Crystals that contain sulfur: looking for a suitable band gap

Here is the search for a band gap of 0.6 eV, within 0.1 eV, among 8 crystals that contain sulfur. The band gap was calculated for one candidate at a time, with LDA+SOC in VASP. From earlier calculations, the mean nearest-neighbour distance of each candidate is as follows:

| candidate | structure | mean nearest-neighbour distance (Å) |
|---|---|---|
| SiS2 | P4_2/nmc | 2.14 |
| Li2S | antifluorite | 2.42 |
| PbS2 | P4_2/nmc | 2.53 |
| SnS | rock salt | 2.85 |
| HfS2 | CdI2 type | 2.51 |
| SnS2 | CdI2 type | 2.56 |
| SnS2 | P4_2/nmc | 2.41 |
| GeS2 | P4_2/nmc | 2.23 |

For crystals that contain sulfur, previous results suggest that where the mean nearest-neighbour distance is larger, the band gap is mostly smaller. I let that guide the search. SiS2 was calculated first and gave a band gap of 1.3 eV. With the result too high, I turned to GeS2, which has a larger mean nearest-neighbour distance (2.23 Å), and obtained 1.0 eV. A linear estimate based on the last two runs points to a mean nearest-neighbour distance of about 2.35 Å, so I took SnS2 (P4_2/nmc), whose mean nearest-neighbour distance of 2.41 Å is the nearest remaining. It gave 0.7 eV. So this is the crystal in question, and the search ended after three runs.